### Crystals that contain cadmium screened for a given effective electron mass

This page records a search among 13 crystals that contain cadmium for an effective electron mass of 0.22 mₑ, within 0.01 mₑ. Each candidate is calculated in turn with PBE in SIESTA. Prior to these calculations, the structures were relaxed with r2SCAN.

From earlier calculations, the following values of minimum direct gap are available for the candidates:

```
candidate    structure  minimum direct gap (eV)
MgCdSiGeO6          R3                      2.7
MgZrCdGeO6          R3                      3.1
ZnCdW2O8            P2                      3.0
Cs2CdPbBr6      P4/mmm                      2.1
Cd2SiSnO6           R3                      1.8
MgHfCdGeO6          R3                      3.1
Cd2HgSeS2           Cm                      0.5
Zn4CdS5           P3m1                      1.7
Zn2CdSe3          P3m1                      1.0
Mg4ZnCdO6           Pm                      2.5
MgCdGeSnO6          R3                      1.6
ZnCd5Te6          P31m                      0.9
Mg3Zn2Cd3O8       Pmm2                      1.1
```

Previous calculations on crystals that contain cadmium mostly show a larger effective electron mass for those with a larger minimum direct gap. The search was guided accordingly.

Zn4CdS5 is calculated first, and its effective electron mass comes out as 0.20 mₑ.

With the result below the target, Cs2CdPbBr6 is calculated next, as its minimum direct gap of 2.1 eV is larger. This yields 0.31 mₑ.

The linear estimate from the last two results is a minimum direct gap of about 1.8 eV. The remaining candidate nearest to that is Cd2SiSnO6, at 1.8 eV, and it gave 0.22 mₑ.

The search is complete at this point. The crystal sought is this one, found after three runs.